Calculations with PBEsol in Quantum ESPRESSO are used to identify which of 13 crystals of two elements has a density of 4.472 g/cm³, to within 0.300 g/cm³. They are done one candidate at a time.

The following table gives the known mean atomic mass of every candidate.

```
candidate           mean atomic mass (u)
WB (Cmcm)                          97.33
BeF2 (P6_222)                      15.67
Sn3P4 (P-43m)                      68.58
Al2Ni (P-3m1)                      37.55
SiGe11 (P3m1)                      68.92
V2W (I4/mmm)                       95.24
NiSb (rock salt)                   90.23
KSb2 (cubic Laves)                 94.21
V3W (Fm-3m)                        84.17
CrSb (NiAs type)                   86.88
LaMg2 (P6_3/mmc)                   62.51
Pd3Sn (Cu3Au type)                109.49
Zr2Cu (I4/mmm)                     82.00
```

For crystals of two elements, earlier results indicate that a higher mean atomic mass mostly goes with a higher density, and the choice of candidates is guided by this.

1. The first candidate is Zr2Cu, and its density comes out as 7.289 g/cm³.
2. The value is above the target, which points to a lower mean atomic mass. Accordingly, LaMg2 (mean atomic mass 62.51 u) is calculated and gives 3.908 g/cm³.
3. From the last two results, a linear estimate places the target near a mean atomic mass of 65.76 u. Sn3P4, with 68.58 u, is the nearest candidate left and gives 4.718 g/cm³.

The result falls within the tolerance, and the search among the crystals stops here after three runs.